PET-OMat-S calculations in UPET, one candidate at a time, are used to find which of 12 crystals that contain strontium reaches an elastic constant C13 of 15 GPa within 2 GPa. Previously calculated volumes per atom of the candidates are given below.

| candidate | structure | volume per atom (Å³) |
|---|---|---|
| SrMnFeSbO6 | R3 | 12.171 |
| SrLaBi | I4/mmm | 37.132 |
| SrMnPb2 | I4/mmm | 30.911 |
| Sr2HfPbO6 | P4/mmm | 14.880 |
| SrTi2Si2 | P4mm | 27.385 |
| SrCaTe2 | P4/mmm | 35.511 |
| BaSrAl7Ge | P4mm | 22.876 |
| Sr2SnBiP2 | P4mm | 30.190 |
| Sr4HgSnS6 | P-3m1 | 26.453 |
| SrRhAs | P6_3/mmc | 23.792 |
| Sr2ZrNbO6 | P4/mmm | 14.132 |
| SrNiAgAs2 | I-4m2 | 20.088 |

Earlier results for crystals that contain strontium show that a larger volume per atom mostly goes with a lower elastic constant C13, which guides the choice.

The first candidate, SrNiAgAs2, gives 54 GPa. To lower the result, the next candidate has a larger volume per atom: SrCaTe2 at 35.511 Å³, yielding 14 GPa. This crystal is the one sought, and the search ends.